Selecting among crystals of space group C2/m by shear modulus

Goal: a shear modulus of 69 GPa, within 2 GPa, among 11 crystals of space group C2/m. Candidates are run singly with MACE-MPA-0+D3(BJ) in MACE 0.3.16. Earlier calculations give the formation energy for each candidate:

```
candidate	formation energy (eV/atom)
AlGaSe3	-0.6845
MgZnH4O4	-1.6350
Bi4PClO4	-1.1010
Bi2Sb2Te5S	-0.2174
LaAlAu2O4	-2.0162
HfSn2S6	-0.9088
GaIn3Cu4O8	-1.3073
Zr3GeO8	-3.0703
Ga2S5	-0.4540
Ti2Sn3S10	-0.8603
Ga2Se2S3	-0.4387
```

For crystals of space group C2/m, earlier results link a higher formation energy to a lower shear modulus in most cases. This trend guides which candidate comes next.

HfSn2S6 is calculated first and gives 25 GPa. Zr3GeO8 follows, chosen for its lower formation energy of −3.0703 eV/atom. Result: 87 GPa. LaAlAu2O4 follows, chosen for its higher formation energy of −2.0162 eV/atom. Result: 37 GPa. Search closed without a match after three runs. The results so far and the search rule indicate that the wanted crystal should have a formation energy between −3.0703 eV/atom and −2.0162 eV/atom. None of the untried candidates falls in that interval. Closest result: Zr3GeO8, at 87 GPa.